# Finding the pressure that gives K2Br3 (R-3c) its target lattice parameter c

The question for K2Br3 (R-3c) is at which pressure its lattice parameter c reaches 13.2908 Å, within 0.1000 Å. We are answering it with PBEsol calculations in the unnamed plane-wave code. Runs are only possible at 0, 2, 4, 6 and 8 GPa.

Starting from 2 GPa, we get 14.5930 Å. Our current value is too high, and pressure usually shortens the lattice parameters. That tells us which side to search, so the next setting was 6 GPa, giving 13.5540 Å. Since the last step was in the right direction but too short, we pushed on to 8 GPa, which gives 13.2478 Å. That is within the tolerance, so the search ends here after three runs. Between the runs, the value would hit exactly 13.2908 Å at roughly 7.72 GPa, going by interpolation.